# Adjustment of biaxial strain in the (001) plane to obtain a given minimum direct gap in TaNbN2 (Imm2)

For TaNbN2 (Imm2), the biaxial strain in the (001) plane is sought at which the minimum direct gap equals 0.560 eV, with a tolerance of 0.030 eV. The values are obtained from calculations with PBEsol in Quantum ESPRESSO 7.5. Results can be obtained at -1.5, 0, +1.5 and +3 %, and at no other settings.

At 0 %, the first run produces a value of 0.635 eV.

As the value is too high and the direction of change is not yet known, a second run at +1.5 % is performed, with a result of 0.506 eV.

Between the neighbouring settings 0 % and +1.5 % the computed value passes through the target of 0.560 eV, but neither calculation comes within the tolerance. The best available result is that of +1.5 %, at 0.506 eV, while a linear estimate between the two places the target near +0.9 %.